Calculations with SCAN in VASP are used to find, among 12 crystals of three elements, one with an effective hole mass of 0.36 mₑ within 0.09 mₑ. Each calculation treats a single candidate. Structural relaxation preceded the calculations and was carried out with r2SCAN.

Values of the band gap are available for every candidate from prior calculations. They are given in the table.

| candidate | structure | band gap (eV) |
|---|---|---|
| LaAlO3 | P3m1 | 1.853 |
| Cu3AgBr4 | P-43m | 0.733 |
| YSc2N3 | P2_1/m | 0.424 |
| ZnGeO3 | R3c | 2.264 |
| TaGaO4 | C2/m | 4.614 |
| LuYO3 | P3m1 | 4.690 |
| SiGeO4 | P2_1/c | 3.802 |
| In7As2P5 | C2 | 0.615 |
| TaSN | C2/m | 1.283 |
| MgZn4O5 | I-4m2 | 1.478 |
| Hf3TiSe8 | P1 | 0.504 |
| Al3BN4 | Cm | 4.092 |

For crystals of three elements, previous calculations indicate that the effective hole mass is mostly larger where the band gap is larger. The candidates are selected on this basis.

For Al3BN4, the first candidate, the calculation gives 0.81 mₑ. The result exceeds the target. The next candidate is therefore SiGeO4, whose band gap is smaller at 3.802 eV. Its result is 1.29 mₑ. Against the expected tendency, SiGeO4 lies further from the target than the previous candidate. The band gap is thus not the only factor, and the search goes on. Being above the target, the result points to a crystal with a smaller band gap. For ZnGeO3, with 2.264 eV, the calculation gives 2.47 mₑ. The result for ZnGeO3 moved away from the target, contrary to the rule of thumb, so the band gap alone does not determine the outcome. The search continues. Being above the target, the result points to a crystal with a smaller band gap. For Cu3AgBr4, with 0.733 eV, the calculation gives 0.64 mₑ. A straight line through the last two results places the target at a band gap of about 0.499 eV. Of the remaining candidates, Hf3TiSe8 comes nearest (0.504 eV), and it gives 0.33 mₑ. This is the crystal that was looked for, and the search stops here.